**Protocol: the strain along [111] under uniaxial stress needed for a target volume per atom of CoN (zinc blende)**

The question is at which strain along [111] under uniaxial stress the volume per atom of CoN (zinc blende) reaches 9.31 Å³, within 0.01 Å³. I answer it with r2SCAN calculations in VASP 6.6.1. The set of settings I can compute is fixed to -3.6, -2.4, -1.2 and 0 %, and no other setting can be checked.

I start at -2.4 %. The result is 9.34 Å³. So far the value is too high. It is known that stretching a crystal usually gives it more volume. I therefore choose -3.6 % as the next setting and obtain 9.31 Å³. This is close enough to 9.31 Å³, so no further run is needed.